Density of Al3Ga3As2N4 (Amm2) as a function of pressure

The aim here is to find the pressure at which Al3Ga3As2N4 (Amm2) has a density of 4.7 g/cm³, within 0.1 g/cm³. The density was calculated with PBE in CP2K. Runs could be performed only at 0, 5, 10 and 20 GPa.

We started at 0 GPa, which gives 4.5 g/cm³. At this point the value is too low. It is known that pressure raises the density. Following this, we chose 5 GPa, which gives 4.7 g/cm³. This value is close enough to the target of 4.7 g/cm³, and no further runs are needed.